The question is which of 12 crystals of space group C2/m reaches a volume per atom of 12.38 Å³, within 0.10 Å³. We answer it by calculating one candidate after the other with rigid-ion Morse in LAMMPS 22 Jul 2025.

Each candidate's mean atomic mass is already available. The table below collects these values.

```
candidate  mean atomic mass (u)
Zr3SiO8                   35.81
Si2GeSnO8                 31.29
Mg6ZnO7                   23.09
Mg3ZnO4                   25.29
TiSi3O8                   21.68
SiGe2SnO8                 35.00
Zr3SnO8                   43.36
MgZn3O4                   35.56
Li2ZrNiO4                 28.47
Zr3GeO8                   39.52
Mg4Zn3O7                  28.95
TiGe3O8                   32.81
```

Earlier results for crystals of space group C2/m show that those with a higher mean atomic mass mostly have a larger volume per atom. We use this to guide the choice.

Our first candidate, Mg6ZnO7, has a volume per atom of 9.46 Å³. Since we are below the target, we choose a crystal with a higher mean atomic mass. Zr3SiO8, at 35.81 u, gives 11.63 Å³. The last two results, joined by a straight line, reach the target at a mean atomic mass of roughly 40.21 u. Zr3GeO8, with 39.52 u, is the nearest candidate left, and its result is 11.90 Å³. This is too low, so we turn to a crystal with a higher mean atomic mass: Zr3SnO8, whose mean atomic mass is 43.36 u. It gives 12.59 Å³. With four runs completed, the search has found nothing, and it is worth seeing why it stops. The rule guiding the search, applied to the results so far, calls for a mean atomic mass between 39.52 u and 43.36 u when aiming at 12.38 Å³. No untried candidate falls between those values. The closest we came was 12.59 Å³, for Zr3SnO8.